**Identification of a crystal with a prescribed longitudinal speed of sound among crystals that contain barium**

Among 10 crystals that contain barium, a crystal with a longitudinal speed of sound of 3.390 km/s within 0.090 km/s is sought. The candidates are calculated one after another with PET-OMAD-S in UPET. For each candidate, the mean nearest-neighbour distance obtained in earlier calculations is given in the table below.

<table>
<tr><th>candidate</th><th>structure</th><th>mean nearest-neighbour distance (Å)</th></tr>
<tr><td>BaLi4N2</td><td>I4_1/amd</td><td>2.093</td></tr>
<tr><td>Ba3Ge7Pb2</td><td>C2/m</td><td>2.911</td></tr>
<tr><td>BaPdAs</td><td>P-6m2</td><td>2.809</td></tr>
<tr><td>BaGe2Pb</td><td>C2/m</td><td>2.984</td></tr>
<tr><td>BaPdTe</td><td>I4_1md</td><td>2.957</td></tr>
<tr><td>BaCaMg4As4</td><td>P2/m</td><td>2.755</td></tr>
<tr><td>Ba3Zr2Te3S4</td><td>I4mm</td><td>2.756</td></tr>
<tr><td>BaZrS3</td><td>Pnma</td><td>2.635</td></tr>
<tr><td>Ba2TiNbO6</td><td>Fm-3m</td><td>2.176</td></tr>
<tr><td>Ba2SrAl3Si3H3</td><td>R3</td><td>2.132</td></tr>
</table>

Earlier results for crystals that contain barium show that those with a larger mean nearest-neighbour distance mostly have a lower longitudinal speed of sound. This trend was used to guide the choice of candidates. A value of 5.121 km/s is found for the first candidate, BaLi4N2. To lower the result, a crystal with a larger mean nearest-neighbour distance is selected: BaZrS3 (2.635 Å). Its calculation yields 4.477 km/s. The result lies above the target. Accordingly, BaPdTe, whose mean nearest-neighbour distance of 2.957 Å is larger, is calculated next and gives 3.448 km/s. This crystal is therefore the one that was sought, and the search was concluded after three runs.